Locating the share of Pd replaced by Au at which SrZrPd2Sb2 (R3m) reaches a target lattice parameter a

The question is which share of Pd replaced by Au brings the lattice parameter a of SrZrPd2Sb2 (R3m) to 4.5563 Å, within 0.0007 Å. Calculations with PBEsol in VASP answer it. The available settings are limited to 0, 7.14, 12.5 and 25 %.

The search begins at 7.14 %, with a result of 4.5483 Å. This is below the target. To find which way to go, a second run follows at 0 %. It gives 4.5475 Å.

The value moved away from the target, so the next run is on the other side, at 25 %. It gives 4.5609 Å. From a straight line through the two latest results, the target is expected near 16.4 %. At 12.5 %, the nearest setting available, the result is 4.5562 Å. This meets the target of 4.5563 Å within tolerance, so no further runs are needed.